How the share of Te replaced by S controls the density of Sb4Te3Se3 (P2/m)

Our question concerns Sb4Te3Se3 (P2/m): what share of Te replaced by S brings its density to 5.8 g/cm³, give or take 0.1 g/cm³? To find out, we run PBE+D3(BJ) calculations in VASP 6.6.1. The set of possible settings is fixed: runs can be made at 0, 33.3, 66.7 and 100 %, but not at any other value.

As a starting point we take 33.3 %, and the result is 6.1 g/cm³.

The value lies above the target. Since one run does not show the direction, we try 0 % next, which gives 6.4 g/cm³.

The linear estimate based on the last two runs is about 67 %. Since 66.7 % is the nearest setting we have, we run there and find 5.8 g/cm³.

This result is within the tolerance, which completes the search.